Screening crystals that contain platinum for a chosen effective hole mass

This section searches 10 crystals that contain platinum for an effective hole mass of 0.499 mₑ, within 0.030 mₑ. Each candidate is calculated in turn with r2SCAN in VASP. The table shows the band gap for each candidate. These values were obtained in earlier calculations.

```
candidate	structure	band gap (eV)
BaPtS3	P6_3/mmc	0.92
TiPt2SnS8	C2/m	0.58
TiMnAlPt	F-43m	0.47
CsPt2Te3	R-3m	0.84
CsRbPt3S4	Cmcm	1.73
Ag2PtCl6	Fm-3m	1.66
Ti4PdPt3Si4	P-43m	1.06
PdPt3S4	Fmmm	0.37
YPtSb	half-Heusler	0.44
Ti4PdPt3SiSn3	R3m	0.86
```

The choice of candidates is guided by earlier results. For crystals that contain platinum, those with a larger band gap mostly have a larger effective hole mass.

Candidate 1 is BaPtS3, with an effective hole mass of 0.790 mₑ.

Too high a value calls for a smaller band gap. The next candidate is TiPt2SnS8, at 0.58 eV. The result is 0.824 mₑ.

Contrary to the rule of thumb, TiPt2SnS8 moved the result away from the target. Other factors besides the band gap play a part. The search goes on from here. Since the result is too high, we move to PdPt3S4, whose band gap of 0.37 eV is smaller. Its result is 0.484 mₑ.

The result matches the target of 0.499 mₑ within the tolerance. The search ends with this crystal.